Searching crystals of two elements for a chosen heat capacity at 300 K

This entry searches 12 crystals of two elements for a heat capacity at 300 K of 19.02 J/(K·mol of atoms). A deviation of 0.20 J/(K·mol of atoms) is accepted. Each candidate is calculated in turn with PET-OMAD-S in UPET. Already known for all candidates is the mean atomic mass. It appears in the table.

```
candidate    structure  mean atomic mass (u)
CsCl         rock salt                 84.18
AlF3              R-3c                 20.99
IrW               Pmma                188.03
InAs       zinc blende                 94.87
YCu          CsCl type                 76.23
TiO2          I4_1/amd                 26.62
AlCu              Pmmn                 45.26
HfO2          P4_2/nmc                 70.16
AlN           P4_2/mnm                 20.49
Si5Ge            I-4m2                 35.51
TaP             I4_1md                105.96
HfO2          I4_1/amd                 70.16
```

Earlier results for crystals of two elements show a trend. Those with a higher mean atomic mass mostly have a higher heat capacity at 300 K. This guides the choice of candidate.

The search starts with AlCu. The result is 23.54 J/(K·mol of atoms). The target is lower. Hence AlF3 is tried, whose mean atomic mass is lower at 20.99 u. Its value is 19.15 J/(K·mol of atoms). With this result the search is complete after two runs. This crystal is the answer.